## Selection by degree of spin polarisation near the Fermi level within crystals of the CsCl type

The aim of this search is to find which of 10 crystals of the CsCl type has a degree of spin polarisation near the Fermi level of 50.2 %, within 2.0 %. The degree of spin polarisation near the Fermi level is calculated for one candidate at a time with PBE in CP2K 2026.2. The table below records the mean nearest-neighbour distance of the candidates, taken from earlier calculations.

```
candidate,mean nearest-neighbour distance (Å)
HfCo,2.7443
MnRh,2.6396
AlFe,2.4870
MnAu,2.7945
MnHg,2.8834
CoPt,2.6159
CoSi,2.4126
MnAl,2.5459
RuMo,2.7022
FeRh,2.6130
```

Earlier results for crystals of the CsCl type show that those with a larger mean nearest-neighbour distance mostly have a lower degree of spin polarisation near the Fermi level, and this guides the choice of candidates.

The search started from FeRh, for which the calculated degree of spin polarisation near the Fermi level is 81.2 %. Because the result is too high, a candidate with a larger mean nearest-neighbour distance followed, namely MnAu with 2.7945 Å. The calculated value is 41.0 %. Joining the last two results by a straight line gives a mean nearest-neighbour distance of about 2.7530 Å for the target. Among those left, HfCo (2.7443 Å) is nearest, and its result was 50.9 %. As this agrees with the target of 50.2 %, the crystal in question is the one sought, found after three runs.